Search among 13 films with (11-20) faces that contain sulfur for an ionisation energy of 4.35 eV, tolerance 0.06 eV. Method: PBEsol in VASP, one candidate per run. From earlier calculations, the band gap of every candidate is known. It is listed below.

```
candidate           crystal structure                     film  band gap (eV)
InAgS2(11-20)                    P3m1                    4.1 Å            2.0
Ge5Te2Se2S(11-20)                 R3m                    4.0 Å            0.8
ZnCdHgS3(11-20)                  P3m1                    4.0 Å            1.9
PbS(11-20)                  NiAs type                   12.2 Å            0.6
ZnHgSeS(11-20)                   P3m1                    4.1 Å            2.1
Zn3TeSeS(11-20)                  P3m1                    4.0 Å            2.6
Pb5TeSe2S2(11-20)                R-3m                    8.6 Å            1.1
CaPbS2(11-20)                    R-3m                    4.1 Å            2.6
Zn2SeS(11-20)                    P3m1                    7.8 Å            2.4
NaLuS2(11-20)                    R-3m                    3.9 Å            3.0
K3Ag2Bi5S10(11-20)                  –  10 Å, Ag at the surface            0.7
Zn2Cd2TeS3(11-20)                P3m1                    8.1 Å            1.5
YTlS2(11-20)                     R-3m                    5.9 Å            0.8
```

Guide for the choice: among films with (11-20) faces that contain sulfur, a larger band gap has mostly come with a higher ionisation energy in earlier results.

1. Run 1 is Zn3TeSeS(11-20). The ionisation energy comes out at 5.73 eV.
2. Above target. Next candidate: Ge5Te2Se2S(11-20), whose band gap is smaller at 0.8 eV. Result: 4.73 eV.
3. The result is above target. We move to a smaller band gap and pick PbS(11-20) (0.6 eV). Result: 4.34 eV.

This crystal fits the target 4.35 eV. The search ends here, after three runs.